Screening crystals of three elements by longitudinal speed of sound

Among 12 crystals of three elements, I looked for one with a longitudinal speed of sound of 5.496 km/s, within 0.100 km/s. I calculated the longitudinal speed of sound with PET-OMat-S in UPET, one candidate at a time.

Here are the candidates with their mean atomic mass, which I had before the search.

<table>
<tr><th>candidate</th><th>structure</th><th>mean atomic mass (u)</th></tr>
<tr><td>ZrVN2</td><td>Pmm2</td><td>42.55</td></tr>
<tr><td>Ge2TeSe</td><td>R-3m</td><td>87.96</td></tr>
<tr><td>Pt4Bi3Sb5</td><td>R3</td><td>168.00</td></tr>
<tr><td>Mg2CoAg</td><td>P4/mmm</td><td>53.85</td></tr>
<tr><td>TaVNi6</td><td>Pmm2</td><td>73.01</td></tr>
<tr><td>ZrWN2</td><td>P-6</td><td>75.77</td></tr>
<tr><td>HfCoF6</td><td>Fm-3m</td><td>43.93</td></tr>
<tr><td>CoNi4Pd5</td><td>P-6m2</td><td>82.58</td></tr>
<tr><td>Cu2PbS2</td><td>I4/mmm</td><td>79.68</td></tr>
<tr><td>Fe5Co3Ni2</td><td>P4/mmm</td><td>57.34</td></tr>
<tr><td>Ga3In2As5</td><td>C2</td><td>81.34</td></tr>
<tr><td>LiTaO3</td><td>cubic perovskite</td><td>47.18</td></tr>
</table>

In my earlier results for crystals of three elements, those with a higher mean atomic mass mostly have a lower longitudinal speed of sound. I used this to guide the choice, but only within crystals of three elements.

For the first candidate, Cu2PbS2, I obtained 3.354 km/s. Since the result was too low, the next candidate needed a lower mean atomic mass. I chose ZrVN2, with 42.55 u, and got 8.408 km/s. Following a straight line through the last two results leads to a mean atomic mass of about 63.94 u. I ran Fe5Co3Ni2, the nearest remaining candidate at 57.34 u, and obtained 5.433 km/s. That is the crystal I was looking for: Fe5Co3Ni2, with 5.433 km/s, found in three runs.